This section looks among 16 crystals of space group R3 for one whose formation energy lies within 0.1000 eV/atom of -2.1113 eV/atom. Each candidate was calculated in turn with LDA in CP2K.

I list below the volume per atom of the candidates, as known from earlier calculations.

```
candidate	volume per atom (Å³)
Si3Ge3N8	10.1
ZrMn2SnO6	11.4
Si13Ge	19.7
Sc2GaInO6	11.1
AlGa2InS6	18.3
Zr6CN3	14.0
AlGa2InO6	9.9
Mg2SiGeSe6	21.4
Ag2BiAsO6	12.8
Al3InO6	9.2
Si7Ge	17.7
ScGaIn2O6	11.4
AlIn3O6	11.3
AlGaIn2S6	19.3
Mg2TiSnO6	10.5
MgZnGe2O6	9.6
```

Among crystals of space group R3, a larger volume per atom has mostly gone with a higher formation energy in earlier results. This guided the choice of candidates.

A first calculation for AlGaIn2S6 gave -0.8182 eV/atom.

With the result too high, a smaller volume per atom was called for, and Zr6CN3 (14.0 Å³) came next, giving -1.5615 eV/atom.

A straight line through the last two results put the target at a volume per atom of about 10.1 Å³. Of the remaining candidates, Si3Ge3N8 came nearest (10.1 Å³) and gave -0.9091 eV/atom.

The result for Si3Ge3N8 moved away from the target, against the rule of thumb, so the volume per atom is not all that counts. With the result too high, a smaller volume per atom was called for, and Al3InO6 (9.2 Å³) came next, giving -2.9411 eV/atom.

I estimated the required volume per atom at about 9.6 Å³ with a straight line through the last two points. MgZnGe2O6, at 9.6 Å³, was the closest match left and gave -2.1385 eV/atom.

With this result inside the tolerance, this crystal is the one sought, found after five runs.